**Identification of a crystal with a specified minimum direct gap among crystals of space group Pnma**

The task was to find which of 12 crystals of space group Pnma has a minimum direct gap of 5.812 eV, within 0.200 eV. The minimum direct gap was calculated for one candidate at a time with LDA in CP2K 2026.2. The mean nearest-neighbour distance of each candidate was already known from earlier calculations and is listed below.

```
candidate  mean nearest-neighbour distance (Å)
K2Te3                                   3.0883
ScSbSe3                                 2.6622
SnS                                     2.6193
As2Se3                                  2.4790
AlPO4                                   1.5742
GaPO4                                   1.5894
SbAsSe3                                 2.5754
LaScO3                                  2.1286
GaSbSe3                                 2.4531
InPO4                                   1.6232
CdSnO3                                  2.0833
MgSiO3                                  1.8255
```

Earlier results for crystals of space group Pnma showed that those with a larger mean nearest-neighbour distance mostly had a smaller minimum direct gap. This trend was used to choose the next candidate. The first candidate was GaSbSe3, with a minimum direct gap of 0.848 eV. To bring the value up, a smaller mean nearest-neighbour distance was needed. AlPO4, at 1.5742 Å, was calculated and returned 5.764 eV. The result met the target of 5.812 eV within the tolerance, so this was the crystal being sought.